The aim is to establish, by PET-OMat-S calculations in UPET, the share of B replaced by Al at which the lattice parameter a of BN (zinc blende) equals 3.863 Å to within 0.040 Å. Only the settings 0, 25, 75 and 100 % are available for calculation.

We began at 0 %, which gives 3.622 Å.

The initial run was made at a limit of the range, and its value is below the target. With only one side left to explore, the next run is 75 %. The result is 4.220 Å.

Drawing a straight line through the two most recent results puts the target near 30 %. At 25 %, the closest available setting, the result is 3.842 Å.

This is within tolerance of the target, so the search ends after three runs.